# The mean nearest-neighbour distance of crystals of space group P-4m2: a search for a target value

Calculations with SevenNet-l3i5 in SevenNet 0.13.0 are used to search 10 crystals of space group P-4m2. The target is a mean nearest-neighbour distance of 1.67 Å, with a tolerance of 0.02 Å. One candidate is calculated at a time.

We already know the mean atomic mass of all candidates. It is listed below.

```
candidate	mean atomic mass (u)
Ga4BiN3	66
Ga4BiAs3	89
ZrTiSi2O8	27
Li2MnCoP2	32
NbCo3Cu3Ru	70
Ga4BiP3	73
Ga2SbAs	84
TiAlP2	34
GaInSb2	107
ZrNbGe2O8	38
```

The choice is guided by a trend. For crystals of space group P-4m2, those with a higher mean atomic mass mostly show a larger mean nearest-neighbour distance. We begin with Ga4BiAs3. The result is 2.54 Å. This is too high. The next candidate should have a lower mean atomic mass. We take ZrTiSi2O8, with a mean atomic mass of 27 u. It gives 1.68 Å. This is the crystal we were looking for.